**NaBr (rock salt): solving for the pressure that yields a given density**

We want to find the pressure at which NaBr (rock salt) has a density of 3.61 g/cm³, give or take 0.03 g/cm³. The runs use r2SCAN in VASP. You can choose from 0, 1.5, 3 and 6 GPa. Other settings cannot be run.

Running at 0 GPa first, we obtain 3.29 g/cm³. The result so far is too low. Since pressure raises the density, the next run moves to 1.5 GPa, which gives 3.50 g/cm³. We keep going the same way, now to 3 GPa, since the last step did not reach the target. The result is 3.63 g/cm³. This meets the target within the tolerance. The search took three runs in total.

Here is the full list of runs described above, from first to last.

```
pressure (GPa),density (g/cm³)
0,3.29
1.5,3.50
3,3.63
```